This search looks for a crystal with an ionisation energy of 5.884 eV, within 0.100 eV, among 13 films that contain boron. The ionisation energy is calculated with HSE06@PBE in GPAW, one candidate at a time. The structures used here come from a prior relaxation with PBE.

Earlier calculations give the band gap for every candidate. They are listed below.

```
candidate,crystal structure,film,band gap (eV)
NbBO4(110),I4_1/amd,4.4 Å,4.49
Al5B5P2N8(11-20),–,"7 Å, P at the surface",2.78
LaBO3(010),P2_1/m,10.3 Å,6.35
Al3B3AsN5(11-20),–,"9 Å, As at the surface",2.54
B3SbP2(11-20),P3m1,8.5 Å,0.81
CaPbB4C4(100),I422,5.4 Å,1.23
InBSbP(11-20),P3m1,5.9 Å,0.76
CsNa2BO3(100),Pmmn,11.7 Å,3.82
Al3B2P5(100),Imm2,3.6 Å,2.18
Ca3BN3(110),P4/mmm,5.1 Å,1.89
AlBPN(11-20),P3m1,7.9 Å,2.45
AlB2AsP2(11-20),P3m1,8.7 Å,1.21
GaBP2(11-20),P3m1,5.3 Å,0.75
```

For films that contain boron, earlier results show a trend. Where the band gap is larger, the ionisation energy is mostly higher. The choice of candidates follows this trend.

Candidate one is Al5B5P2N8(11-20). It yields 6.062 eV. The value is too high. AlBPN(11-20) is calculated next, because its band gap of 2.45 eV is smaller. The result is 5.635 eV. The value is too low. Al3B3AsN5(11-20) is calculated next, because its band gap of 2.54 eV is larger. The result is 5.909 eV. Its result matches the target of 5.884 eV within the tolerance. This crystal is the one sought.